The search covers 15 crystals of three elements and looks for a minimum direct gap of 1.5 eV, allowing 0.2 eV. Candidates are calculated singly with AM05, using SIESTA. The geometries entering the workflow had already been relaxed using HSE06, not the method of the property calculations.

Each candidate's mean atomic mass is already known and serves as a guide. The values are listed below.

| candidate | mean atomic mass (u) |
|---|---|
| Al2TeSe2 (P1) | 68 |
| GaCuO2 (R-3m) | 41 |
| K2MoO4 (spinel) | 34 |
| K2CO3 (P6_3/mcm) | 23 |
| AlAgO2 (P6_3/mmc) | 42 |
| Ag2MoO4 (spinel) | 54 |
| Sr3SiO (Pnma) | 61 |
| GaAgTe2 (I-42d) | 108 |
| GaBN2 (P3m1) | 27 |
| HfTi3O8 (Immm) | 38 |
| Ga2TeSe2 (P1) | 85 |
| ScInS2 (P6_3/mmc) | 56 |
| CaMoO4 (I4_1/a) | 33 |
| Li2MoO4 (spinel) | 25 |
| Li2CO3 (P6_3/mcm) | 12 |

Among crystals of three elements, earlier results show that those with a higher mean atomic mass mostly have a smaller minimum direct gap. This guides the choice of the next candidate. Starting the search, Ga2TeSe2 is calculated first and gives 1.2 eV. The result falls short of the target, so the search moves to Sr3SiO, whose mean atomic mass of 61 u is lower. It gives 0.3 eV. For Sr3SiO the value moved away from the target, which the rule of thumb did not predict. The mean atomic mass therefore does not decide the outcome alone, and the search continues. Since the result lies below the target, a crystal with a lower mean atomic mass is taken next: HfTi3O8, at 38 u, which gives 2.2 eV. A straight line through the last two results puts the target at a mean atomic mass of about 46 u. Of the remaining candidates, AlAgO2 comes closest with 42 u, and it gives 2.5 eV. Here the rule of thumb fails: AlAgO2 moves the result away from the target, showing that the mean atomic mass alone does not determine it. The workflow continues with another candidate. Since the result lies above the target, a crystal with a higher mean atomic mass is taken next: ScInS2, at 56 u, which gives 1.4 eV. This crystal is therefore the one the search was looking for, and the search ends after five runs.